Which of the crystals of three elements reaches the wanted effective electron mass?

We search 10 crystals of three elements for one with an effective electron mass of 0.53 mₑ, within 0.03 mₑ, and calculate each candidate in turn with WC in GPAW 26.7.0. Previous calculations supply the minimum direct gap for all candidates. We list them here.

| candidate | structure | minimum direct gap (eV) |
|---|---|---|
| SrAg2Se2 | P-3m1 | 0.387 |
| HfSiO4 | Cmmm | 1.748 |
| ZnSiP2 | I-42d | 1.169 |
| MgCd2Te3 | P3m1 | 1.040 |
| AlInS3 | R3c | 1.689 |
| YScO3 | P3m1 | 4.056 |
| NbRhPb | half-Heusler | 1.013 |
| ZrSiO4 | Cmmm | 1.461 |
| Ca2MgSe3 | P-3m1 | 2.710 |
| TiSiO4 | Cmmm | 1.087 |

For crystals of three elements, earlier results link a larger minimum direct gap to a larger effective electron mass in most cases, and we pick candidates accordingly.

We start with NbRhPb, which gives 0.21 mₑ. We need a higher result, so we take HfSiO4, with a larger minimum direct gap of 1.748 eV. The calculation gives 0.52 mₑ. This crystal meets the target of 0.53 mₑ, so the search ends after two runs.